### Finding the biaxial strain in the (001) plane that gives Sc2Ga3InN6 (Pm) a wanted volume per atom

The question here concerns Sc2Ga3InN6 (Pm): what biaxial strain in the (001) plane brings its volume per atom to 10.733 Å³, give or take 0.020 Å³? Calculations with PBEsol, carried out in VASP 6.6.1, provide the answer. In answering it, we can draw only on calculations at -1, 0, +1 and +2 %, the settings at which runs are possible.

The search opens with a run at 0 %, and the result is 10.565 Å³. The result up to this point is too low. It is known that stretching a crystal usually gives it more volume, so the setting has to be shifted accordingly, and with +1 % the calculation gives 10.727 Å³. After two runs, the setting +1 % gives 10.727 Å³, which satisfies the target of 10.733 Å³.